Here we search for the biaxial strain in the (001) plane that gives Ta2Nb2Si3Ge (Pm) a density of states near the Fermi level of 0.443 states/eV per atom, within 0.004 states/eV per atom, using TPSS in VASP 6.6.1. The structures themselves were relaxed with PBEsol, not with the method used for the values. Only the settings -1.5, -0.75, 0, +0.75 and +1.5 % are available for runs.

A first run at 0 % gives 0.393 states/eV per atom. Too low. To learn which way to move, we run a second time at +0.75 % and get 0.410 states/eV per atom. From the last two runs, a linear estimate puts the target at about +2.21 %. At +1.5 %, the nearest available setting, the result is 0.444 states/eV per atom. That is close enough to the target of 0.443 states/eV per atom, and we are done after three runs.